The task is to find the pressure that brings the change in volume per atom of Sb2Te2S (Cm) to -8.468 %, within 0.800 %. Each run is a calculation with r2SCAN+D3(BJ) in VASP. Runs are possible at 1.5, 3, 4.5 and 6 GPa, and at no other setting.

The search starts at 1.5 GPa, which gives -5.997 %.

The value from the first run is too high. That run used the outermost setting, so nothing lies further in that direction. We therefore turn to 3 GPa, and obtain -9.826 %. No available setting meets the target. The results for 1.5 GPa and 3 GPa enclose -8.468 %, yet both fall outside the tolerance. Of these, 3 GPa comes nearest, with -9.826 %. Linear interpolation places the target at about 2.5 GPa.